### Search among titanium vacancies for a target defect formation energy

Target: a defect formation energy of 1.395 eV, within 0.200 eV. Candidates: 15 titanium vacancies. Each is calculated in turn with PET-OMat-S in UPET 0.3.1. The outward shift of the neighbours of each candidate is known from earlier calculations. The values are listed below.

```
candidate   crystal structure                                                                               defect  mean outward shift of neighbours (Å)
TiAlC2                   R-3m                                                         Ti vacancy, cell of 27 atoms                                  0.07
Mg2TiGeO6                  R3                                                         Ti vacancy, cell of 39 atoms                                  0.23
TiO                     P-62m                                           Ti vacancy (3-fold site), cell of 35 atoms                                  0.04
ZrTiN2                  P-6m2                                                         Ti vacancy, cell of 35 atoms                                  0.13
NaTi2O4                spinel                                                         Ti vacancy, cell of 27 atoms                                  0.28
TiTaCN                    R3m                                                         Ti vacancy, cell of 27 atoms                                  0.06
ZrTi3C3N                  R3m                                           Ti vacancy (site 3 of 3), cell of 31 atoms                                  0.09
Ti2Ag2SiGe             Pmn2_1                                           Ti vacancy (7-fold site), cell of 23 atoms                                 −0.03
ZrTi4N5                  C2/m                                           Ti vacancy (site 2 of 2), cell of 29 atoms                                  0.09
TiAl3                    Cmmm                                                         Ti vacancy, cell of 35 atoms                                 −0.02
HfTi2CN2               I4/mmm                                                         Ti vacancy, cell of 29 atoms                                  0.11
HfTi4N5                  C2/m                                           Ti vacancy (site 2 of 2), cell of 29 atoms                                  0.09
TiSi2                    Cmcm                                                         Ti vacancy, cell of 29 atoms                                 −0.09
Ti2SiGe                  Pmmm  Ti vacancy (site 1 of 2), −1.2% biaxial strain in the (100) plane, cell of 31 atoms                                 −0.05
Ti6CN5                   C2/m                                   Ti vacancy (next to 2 C and 4 N), cell of 23 atoms                                  0.06
```

For titanium vacancies, earlier results link the outward shift of the neighbours to the defect formation energy. A larger outward shift of the neighbours mostly means a higher defect formation energy. Candidates are chosen accordingly.

Run 1: the Ti vacancy in TiTaCN. Result: 3.927 eV. Since the value is too high, the Ti vacancy in TiAl3 follows. Its outward shift of the neighbours of −0.02 Å is smaller. The calculation gives 1.795 eV. The last result is too high. A crystal with a smaller outward shift of the neighbours is next. This is the Ti vacancy in Ti2Ag2SiGe, with an outward shift of the neighbours of −0.03 Å. It gives 1.707 eV. Too high. The next pick is the Ti vacancy in Ti2SiGe, whose outward shift of the neighbours is smaller, at −0.05 Å. It gives 1.516 eV. The tolerance is met. This crystal is the result of the search.